Using PBEsol in FLEUR, we calculate the density of states near the Fermi level of 13 crystals that contain tungsten one at a time until we find one that reaches 0.353 states/eV per atom within 0.030 states/eV per atom. The crystal structures used here had been relaxed beforehand with LDA. For each candidate the mean atomic mass is already known, as the following table shows.

```
candidate         mean atomic mass (u)
W3Mo (Cmmm)                      161.9
Ti3WN4 (P-3m1)                    47.9
NbW2C2N (P3m1)                    83.1
Ta2WN3 (R32)                      98.0
V2W3C2N3 (Pm)                     71.9
NbW (Cmmm)                       138.4
RuW (P4/mmm)                     142.5
ZrTiW2Si4 (Pmm2)                  77.4
TiW3 (P2/m)                      149.8
WMo (Cmmm)                       139.9
WP (WC type)                     107.4
WMo3N4 (P-3m1)                    66.0
TaCrWC (P-3m1)                   107.2
```

Among crystals that contain tungsten, a higher mean atomic mass has mostly gone together with a higher density of states near the Fermi level in earlier results. We use this trend to decide which candidate to try next. Our first choice is V2W3C2N3, for which we obtain 0.196 states/eV per atom. Since the value is too low, the search turns to a higher mean atomic mass, choosing Ta2WN3 (98.0 u). It gives 0.343 states/eV per atom. This crystal thus meets the target of 0.353 states/eV per atom within the tolerance, and the search is complete after two runs.